Here we have 9 crystals that contain tin, and we look for one with an elastic constant C33 of 23.6 GPa, within 4.0 GPa. The elastic constant C33 is calculated for one candidate at a time with MACE-MPA-0+D3(BJ) in MACE. Each candidate's volume per atom is known from earlier calculations, as shown in this table:

```
candidate            volume per atom (Å³)
Sn5Se2S8 (P3m1)                    22.952
MgZn3Si2Sn2O12 (R3)                10.330
BeSnAs2 (R3m)                      22.124
Sn3Se2S4 (P3m1)                    23.524
SnSe2 (CdI2 type)                  25.770
SiSn4Se10 (P-3m1)                  24.796
SnSiO4 (I-4)                       17.761
MoSnS4 (P-6m2)                     19.451
MgSn7O8 (I4mm)                     17.911
```

Here is a helpful pattern from earlier results: among crystals that contain tin, the elastic constant C33 mostly falls as the volume per atom rises. So we let the volume per atom guide our choice.

Our first candidate, Sn3Se2S4, gives 34.8 GPa.

Since the result is too high, the next candidate should have a larger volume per atom. We take SiSn4Se10 (24.796 Å³) and get 26.5 GPa.

So this is the crystal we were looking for, and the search stops here after two runs.